**Picking one of the crystals that contain lithium by its minimum direct gap**

Which of 13 crystals that contain lithium has a minimum direct gap of 2.9 eV, within 0.2 eV? The minimum direct gap is calculated with MS2 in GPAW 26.7.0, one candidate at a time. The crystal structures were relaxed beforehand with PBE, a different method from the one used for these values.

We already have the mean atomic mass for all candidates, as listed here.

```
candidate   structure  mean atomic mass (u)
LiCu2SbI6        P4/m                 101.7
LiGaO2           R-3m                  27.2
KLiTe2H2           Pm                  50.5
LiAg2SbI6        P4/m                 110.6
LiIO4          I4_1/a                  33.0
LiGaS2          I-42d                  35.2
Li2TaNbO6          C2                  38.4
LiGaTe2         I-42d                  83.0
LiInO2           R-3m                  38.4
LiGaO2         Pna2_1                  27.2
NaLi4Ag3S4      P-43m                  41.9
KLiHI            P4mm                  43.5
NaLiBrCl          R3m                  36.3
```

The choice is guided by a trend seen earlier for crystals that contain lithium. Those with a higher mean atomic mass mostly show a smaller minimum direct gap.

1. We start with Li2TaNbO6. Its minimum direct gap comes out as 4.2 eV.
2. That is above the target, so the next candidate has a higher mean atomic mass: KLiTe2H2, at 50.5 u. It gives 2.8 eV.

Since this lies within the tolerance, the search ends with this crystal.